Search among crystals of space group R-3m that contain nitrogen for a target minimum direct gap

The task is to pick out, from 13 crystals of space group R-3m that contain nitrogen, a crystal whose minimum direct gap is 1.16 eV within 0.07 eV. Candidates are run one after another with LDA in GPAW. Before these runs the structures were relaxed with a different method, r2SCAN. The table gives the mean atomic mass of every candidate, already known before the search.

```
candidate    mean atomic mass (u)
Ba2BrN                         92
Ca3MgC4N8                      19
ScGaN2                         36
Ba2NCl                         81
ScAlN2                         25
NaNbN2                         36
MgTiN2                         25
CdCN2                          38
RbTaN2                         74
ScInN2                         47
Ca3LiMgB3N6                    19
MgZn3C4N8                      24
CaHfN2                         62
```

Guide for the search: among crystals of space group R-3m that contain nitrogen, the mean atomic mass and the minimum direct gap have mostly moved in opposite directions in earlier results, a higher mean atomic mass going with a smaller minimum direct gap. Started with Ca3LiMgB3N6. Its minimum direct gap comes out at 2.59 eV. The value is too high, so the next pick has a higher mean atomic mass. CaHfN2, with 62 u, gives 1.19 eV. This crystal meets the target of 1.16 eV. Search ended after two runs.